Aim: find the biaxial strain in the (010) plane at which the mean nearest-neighbour distance of Hf2TiVO8 (Pm) reaches 1.8745 Å, within 0.0010 Å. Calculations with PBEsol in GPAW answer this. Only the settings 0, +0.75, +1.5 and +2.25 % can be computed.

Run 1 is at 0 %. It gives 1.8670 Å.

The value so far is too low. Since stretching a crystal usually moves its atoms apart, the next setting is +0.75 %. It gives 1.8739 Å. This matches 1.8745 Å within the tolerance. The search stops after two runs.